Finding the biaxial strain in the (001) plane that gives BaSnO3 (cubic perovskite) a chosen density

At what biaxial strain in the (001) plane does the density of BaSnO3 (cubic perovskite) reach 6.89 g/cm³, to within 0.01 g/cm³? We answer this with calculations using rev-vdW-DF2 in CP2K 2026.2. Only the settings -3, -2, -1 and 0 % are open to calculation, and no values in between can be tried.

The first run, at 0 %, gives 6.80 g/cm³. So far the value is too low. Physics gives a clear hint here: stretching a crystal usually lowers its density. Following that hint, we move to -1 % and obtain 6.89 g/cm³. The search is finished, since this value is close enough to 6.89 g/cm³. It took two runs.